For LuYO3 (R32), the aim is to find the share of O replaced by S at which the formation energy comes to -3.74 eV/atom within 0.08 eV/atom. Calculations with MACE-MPA-0, carried out in MACE, settle the matter. The calculations, however, can be carried out only at the settings 0, 50, 83.3 and 100 %, and the answer must therefore be sought among these values.

We begin at 100 %, where the calculation gives -2.07 eV/atom. The search began at an end of the available settings, where the result proved too high. With every remaining option on the opposite side, the natural next step was 50 %, and it produced -2.75 eV/atom. The last step went the right way but not far enough, so the next run goes further, to 0 %. It gives -3.74 eV/atom. That meets the target. The setting sought is 0 %, with a result of -3.74 eV/atom, found in three runs.